**Selecting among films with (100) faces that contain iridium by their surface energy**

Using PBEsol in the unnamed code, we went through 12 films with (100) faces that contain iridium one candidate at a time, looking for one with a surface energy of 1.80 J/m², within 0.04 J/m².

For reference, the table below lists the mean nearest-neighbour distance of each candidate, taken from earlier calculations.

```
candidate        crystal structure    film  mean nearest-neighbour distance (Å)
TiIrO4(100)                   Cmmm   9.6 Å                                1.919
IrRu(100)                     C2/m  17.5 Å                                2.643
Cu5Ir(100)                    C2/m  12.5 Å                                2.521
K4IrO4(100)                   I4/m   7.8 Å                                2.234
IrSnSe(100)                 P2_1/c  11.8 Å                                2.486
AgIrSi2(100)                Pmn2_1   5.4 Å                                2.362
CoNiIrSi6(100)                Imm2   5.7 Å                                2.304
Al4CuIr(100)                  I422  12.1 Å                                2.490
Ba2IrO4(100)                I4/mmm   8.0 Å                                2.177
NiPd2IrGe2(100)             P4/nmm   5.6 Å                                2.410
CoIrSiGe(100)                 P2_1  13.8 Å                                2.327
NiIr2Si6(100)               I4/mmm   5.9 Å                                2.339
```

Earlier work on films with (100) faces that contain iridium shows that their mean nearest-neighbour distance and surface energy mostly rise together: a larger mean nearest-neighbour distance tends to mean a higher surface energy. This informs our choice. The search starts with K4IrO4(100), which gives 0.53 J/m². The result falls short of the target, which points to a larger mean nearest-neighbour distance. We therefore take Cu5Ir(100) (2.521 Å) and obtain 1.79 J/m². The result falls within the tolerance, so this is the crystal the search was after.